At which biaxial strain in the (001) plane does YNi2B2C (I4/mmm) reach a mean nearest-neighbour distance of 1.8327 Å, within 0.0007 Å? We settle this with PBEsol calculations done in VASP 6.6.1. We can run the calculation at -3, -2, -1 and 0 %, but not at settings between these values.

The search begins at 0 %, with a result of 1.8469 Å. Our current value was too high. Physics helps here: stretching a crystal usually moves its atoms apart. That fixes the side of the next setting, -1 %, and the run there gave 1.8426 Å.

Drawing a straight line through the last two results puts the target at roughly -3.3 %. The next run was therefore at -3 %, the nearest available setting, and gives 1.8331 Å. This result is inside the tolerance, so the search is complete.